The question is at which share of Sb replaced by As the lattice parameter a of In4Sb3P (Pmm2) reaches 4.4493 Å, within 0.0200 Å. It is answered by PET-OMat-S calculations in UPET 0.3.1. Runs may be carried out at 0, 33.3, 66.7 and 100 %, and at no other settings.

The first run is made at 0 %, and 4.5690 Å is obtained. Too high a value was returned by the first run, made at an extreme setting. This left settings on a single side, of which 66.7 % was taken next. It gave 4.4133 Å. With the target between the values at 0 % and 66.7 %, 33.3 % is chosen. This yields 4.4921 Å. The search ends without a setting inside the tolerance. Of the two neighbouring settings 33.3 % and 66.7 %, whose results enclose the target of 4.4493 Å, the closer one is 66.7 %, at 4.4133 Å. Linear interpolation between them places 4.4493 Å at about 51 %.